Among 12 crystals of three elements, the one with a density of 6.16 g/cm³, within 0.30 g/cm³, was sought by calculating one candidate after another with PET-OMat-S in UPET 0.3.1.

The following table gives the known mean atomic mass of each candidate.

| candidate | structure | mean atomic mass (u) |
|---|---|---|
| Ca2AsBr | P3m1 | 58.7 |
| SrAg2S2 | P-3m1 | 73.5 |
| MgZnO2 | P4/mmm | 30.4 |
| CuInS2 | P-4m2 | 60.6 |
| AgBiTe2 | R-3m | 143.0 |
| RbTaO3 | cubic perovskite | 62.9 |
| FePt2Re | Pmmm | 158.1 |
| GeSn2S3 | P-3m1 | 67.7 |
| Mg3AlSi8 | R-3m | 27.0 |
| TaNbO5 | Pmn2_1 | 50.6 |
| KClO4 | F-43m | 23.1 |
| Hf3Si2Ge4 | C222 | 98.0 |

Since earlier results for crystals of three elements mostly pair a higher mean atomic mass with a higher density, candidates were chosen with this in mind.

Starting with CuInS2, the calculation yields 4.63 g/cm³.

To raise the value, the search moves to a higher mean atomic mass and takes GeSn2S3 (67.7 u), which gives 4.83 g/cm³.

The value is too low, which points to a crystal with a higher mean atomic mass, and SrAg2S2, whose mean atomic mass is 73.5 u, yields 5.39 g/cm³.

As the result falls short of the target, Hf3Si2Ge4, with a higher mean atomic mass of 98.0 u, is calculated next and gives 9.35 g/cm³.

After four runs, the search closes without finding the crystal. The rule that guided it, applied to the values obtained, calls for a mean atomic mass from 73.5 u to 98.0 u, but no remaining candidate has a mean atomic mass in that range. The closest value came from SrAg2S2, which gave 5.39 g/cm³.